At which strain along [001] under uniaxial stress does the band gap of BN (Fmm2) reach 4.680 eV, within 0.010 eV? We answer this with calculations using HSE06@PBE in GPAW. The atomic positions and cells had already been relaxed with rev-vdW-DF2. The calculations can be done only at -3, -2, -1 and 0 %.

We start at 0 %. The result is 4.607 eV. The first run was made at an extreme setting. Its result was too low. That leaves only the settings on one side. The next choice is -1 %, which gives 4.683 eV. The tolerance is met. The search took two runs in total. By interpolation between the runs, the value 4.680 eV lies at about -0.96 %.